The aim was to find the biaxial strain in the (0001) plane at which the Fermi velocity of TaCu (R-3m) reached 5.1 ×10⁵ m/s, within 0.1 ×10⁵ m/s. Each run was a PBE calculation in SIESTA. The crystal structures had been relaxed with PBEsol before these calculations. The settings open to the runs were limited to 0, +0.75, +1.5 and +2.25 %.

A first run was made at 0 %, giving 5.5 ×10⁵ m/s. The value from the first run, made at the edge of the available settings, was too high. This left settings on one side only. +1.5 % came next and gave 5.3 ×10⁵ m/s. This moved toward the target without reaching it, so the search continued in the same direction to +2.25 %, which gave 5.1 ×10⁵ m/s. The result matched the target of 5.1 ×10⁵ m/s within the tolerance, and no further runs were made.